The aim is to identify, among 13 crystals of space group Pmc2_1, one with an effective electron mass of 0.380 mₑ (within 0.030 mₑ), calculating candidates one after another with LDA in VASP. Listed below is the band gap for each candidate, as known from earlier calculations.

```
candidate  band gap (eV)
Cs2SnPbI6          1.989
SrPbO2             1.060
LaAgI4             1.736
LiGe3P3            0.633
GaInN2             0.633
CsGe3P3            0.637
InAlN2             1.486
GaAlP2             1.279
AlInP2             1.371
LiLaI4             2.129
Cs2GePbI6          2.008
KGe3P3             0.929
NaGe3P3            0.911
```

Earlier results for crystals of space group Pmc2_1 show that those with a larger band gap mostly have a larger effective electron mass. This trend guided the choice of candidates. First in line is KGe3P3, yielding 0.431 mₑ. Too high. A crystal with a smaller band gap is chosen, CsGe3P3 (0.637 eV), and gives 0.446 mₑ. Contrary to the rule of thumb, the value for CsGe3P3 lies further from the target, which indicates that the band gap alone does not decide the outcome. As the value is above the target, LiGe3P3 is chosen next for its smaller band gap of 0.633 eV, and it gives 0.385 mₑ. Hence this crystal is the one being looked for, and no further candidates need to be examined.